The question for AlAs (zinc blende) is at which share of As replaced by P its mean nearest-neighbour distance reaches 2.50 Å, within 0.01 Å. I am answering it with RPBE calculations in ABINIT. I can only run calculations at the following settings: 0, 25, 50, 75 and 100 %.

My first calculation was at 100 %. The result is 2.40 Å. First run: extreme setting, value too low. Remaining settings lie on one side. Run at 75 % gives 2.42 Å.

The direction was right, but the step was too short. The next run, further on at 25 %, gives 2.45 Å. The result is still short of the target, so I went further, to 0 %. The result there is 2.50 Å. The run at 0 % gives 2.50 Å, which meets the target. I needed four runs.